# Target formation energy among crystals of space group Imm2

The 11 crystals of space group Imm2 are searched for a formation energy of −0.7704 eV/atom, within 0.1000 eV/atom, by calculating one candidate at a time with MACE-MPA-0 in MACE.

Values of mean nearest-neighbour distance for the candidates, taken from earlier calculations:

```
candidate     mean nearest-neighbour distance (Å)
AlGa4Sb5                                     2.68
Zn3CdSn2O8                                   2.08
Mg2ZnHgO4                                    2.08
HfTiTaO6                                     2.13
Ta2AlRhO8                                    1.95
HfTi3NbN5                                    2.13
MgZnAl2Ga2O8                                 1.95
CoNiPtSi6                                    2.35
In3BiAsP                                     2.70
Sr6SiGeO2                                    2.67
CoNi2Si4Ge2                                  2.36
```

The choice is guided by earlier results for crystals of space group Imm2: where the mean nearest-neighbour distance is larger, the formation energy is mostly higher as well.

The search starts with HfTiTaO6, whose formation energy comes out as −3.1152 eV/atom. The result is too low, so In3BiAsP follows, with a larger mean nearest-neighbour distance of 2.70 Å. It yields −0.1207 eV/atom. A straight line through the last two results puts the target at a mean nearest-neighbour distance of about 2.58 Å. Of those left, Sr6SiGeO2 comes nearest (2.67 Å) and gives −1.4304 eV/atom. This is too low, so a crystal with a larger mean nearest-neighbour distance comes next: AlGa4Sb5, with 2.68 Å. It gives −0.1652 eV/atom. Mean nearest-neighbour distance of the wanted crystal, as inferred from the results and the search rule: between 2.67 Å and 2.68 Å. No untried candidate lies in this range, so the search stops here. The closest value, −0.1652 eV/atom, belongs to AlGa4Sb5.